The task is to find a crystal with a maximum atomic spin moment of 2.937 μB, within 0.050 μB, among 13 films that contain iron. Calculations run one by one with LDA in CP2K. Relaxation of the structures preceded these runs and used PBE. The following table gives the density of states near the Fermi level of each candidate. All values come from earlier calculations.

\begin{tabular}{lrrr}
\hline
candidate & crystal structure & film & DOS within 0.2 eV of the Fermi level (states/eV per atom) \\
\hline
Fe4Ag(111) & – & 8 Å, Ag at the surface & 0.68 \\
AlFe(110) & CsCl type & 4.1 Å & 0.92 \\
Fe3Ge(111) & Cu3Au type & 4.2 Å & 1.24 \\
Mn2FeSn(100) & Ama2 & 8.6 Å & 0.98 \\
FeCo(110) & CsCl type & 4.0 Å & 0.82 \\
FeNi(11-20) & R-3m & 5.0 Å & 1.12 \\
FeGe(10-10) & P6/mmm & 5.7 Å & 0.70 \\
Fe2TeSe(11-20) & P-6m2 & 4.0 Å & 1.64 \\
Mn2FeGe(100) & Ama2 & 4.2 Å & 0.97 \\
Fe2SiGe(100) & P2\_1 & 4.6 Å & 0.71 \\
Fe2NiCu(110) & P4/mmm & 3.6 Å & 0.99 \\
Fe3Si(110) & Fm-3m & 4.0 Å & 1.06 \\
MnFeB8(110) & P2/m & 7.5 Å & 0.33 \\
\hline
\end{tabular}

Among films that contain iron, a higher density of states near the Fermi level mostly goes with a larger maximum atomic spin moment. This is known from earlier results. The search uses it to pick candidates. Mn2FeSn(100) is calculated first. It gives 3.832 μB. The value is too high, so the search moves to a lower density of states near the Fermi level. Fe4Ag(111) has 0.68 states/eV per atom, and its result is 2.746 μB. The two latest results on a straight line point to a density of states near the Fermi level near 0.73 states/eV per atom. Of the remaining crystals, Fe2SiGe(100) is closest, with 0.71 states/eV per atom. It gives 2.224 μB. Unexpected: Fe2SiGe(100) ends up further from the target. The density of states near the Fermi level is not the whole story. The search continues. Being too low, this led us to a candidate with a higher density of states near the Fermi level, namely Mn2FeGe(100) (0.97 states/eV per atom), for which the calculation gives 3.546 μB. Linear estimate: density of states near the Fermi level about 0.85 states/eV per atom. Closest left: FeCo(110), at 0.82 states/eV per atom. Value: 2.959 μB. The target was 2.937 μB. This crystal meets it. No further candidates are needed.